Question: which of the 11 films with (11-20) faces reaches an electron affinity of 2.353 eV, within 0.100 eV? It is answered by calculating one candidate at a time with HSE06 in VASP. The crystal structures were relaxed beforehand with another method, r2SCAN. Given data: the band gap of every candidate, taken from earlier calculations.

| candidate | crystal structure | film | band gap (eV) |
|---|---|---|---|
| Al3Ga2As5(11-20) | R3m | 4.0 Å | 2.52 |
| Al4GaAsP4(11-20) | R3m | 3.9 Å | 2.92 |
| RbSrCO3F(11-20) | P-6m2 | 13.2 Å | 5.13 |
| GaAlAs2(11-20) | R3m | 6.0 Å | 0.91 |
| KBrO3(11-20) | R3m | 14.8 Å | 5.47 |
| Al5SbAs3P(11-20) | R3m | 8.1 Å | 1.60 |
| TiO2(11-20) | P6_222 | 9.5 Å | 4.52 |
| NaBiO3(11-20) | R-3 | 8.4 Å | 2.41 |
| LaSeF(11-20) | P6_3/mmc | 6.3 Å | 2.82 |
| ScAlN2(11-20) | R3m | 6.6 Å | 2.96 |
| HgCdTe2(11-20) | P3m1 | 4.6 Å | 2.60 |

Earlier results for films with (11-20) faces show that those with a larger band gap mostly have a smaller electron affinity. This guides the choice of the next candidate.

The search begins with GaAlAs2(11-20), which gives 4.728 eV. That is too high, so a crystal with a larger band gap comes next: ScAlN2(11-20), with a band gap of 2.96 eV. It gives 1.970 eV. The straight line through the last two points meets the target at a band gap near 2.68 eV. The candidate closest to this is HgCdTe2(11-20) (2.60 eV): 3.257 eV. A straight line through the last two results puts the target at a band gap of about 2.85 eV. Of the crystals left, LaSeF(11-20) comes nearest (2.82 eV) and gives 2.325 eV. That matches the target of 2.353 eV, and the search stops after four runs.